Out of 8 films that contain mercury, the search looks for one with an electron affinity of 5.387 eV ± 0.040 eV. Each candidate is calculated in turn with PBEsol in Quantum ESPRESSO.

Each candidate's band gap has already been calculated. The values are given in the table below.

| candidate | crystal structure | film | band gap (eV) |
|---|---|---|---|
| CdHgSeS(11-20) | R3m | 6.4 Å | 1.08 |
| ScGaHgO4(11-20) | R3m | 8.3 Å | 1.56 |
| Zn4HgTe5(11-20) | R3m | 6.5 Å | 1.43 |
| HgSe(110) | zinc blende | 8.8 Å | 0.51 |
| MgZn3HgS5(11-20) | R3m | 5.8 Å | 2.03 |
| MgHgTeSe(11-20) | R3m | 4.4 Å | 1.82 |
| MgZn3Hg2O6(100) | C2 | 15.2 Å | 0.43 |
| Hg3SeS2(100) | I-4m2 | 6.3 Å | 0.70 |

Earlier results for films that contain mercury show that those with a larger band gap mostly have a smaller electron affinity. This guides the choice of the next candidate.

The first candidate is Hg3SeS2(100), with an electron affinity of 4.686 eV. Since the result is below target, MgZn3Hg2O6(100) is chosen for its smaller band gap of 0.43 eV. It gives 5.408 eV. As the result falls within the tolerance, this crystal is the one the search was for.